For ZnCdTe2 (R3m), the biaxial strain in the (0001) plane is sought at which a density of 5.74 g/cm³ is obtained, with a tolerance of 0.01 g/cm³. All runs were carried out with PBE+D3 in CP2K. Runs are possible at -3.6, -2.4, -1.2 and 0 % only, and no other settings were considered.

The initial run is performed at -3.6 % and gives 5.92 g/cm³. It is known that stretching a crystal usually lowers its density. With the value so far too high, -2.4 % was therefore calculated next, giving 5.83 g/cm³. The straight line through the two latest values crosses the target at roughly -1.2 %. Accordingly, -1.2 % is chosen as the nearest available setting, and 5.74 g/cm³ is obtained. The target value, 5.74 g/cm³, is thus reached within the tolerance, and the search was stopped.